We determine the pressure at which the lattice parameter a of Ti6GaPb (P-6m2) reaches 5.7761 Å within 0.0060 Å, using PET-MAD-S 1.6 calculations in UPET 0.3.1. Calculations are available only at the following settings: 0, 2, 4 and 8 GPa.

At 0 GPa, the initial calculation yields 5.8388 Å.

The current value is too high. Since pressure usually shortens the lattice parameters, the next run uses 2 GPa and gives 5.8067 Å.

A straight line through the last two runs reaches the target at about 3.9 GPa. The nearest available setting, 4 GPa, gives 5.7746 Å.

The target of 5.7761 Å is thus reached within tolerance after three runs.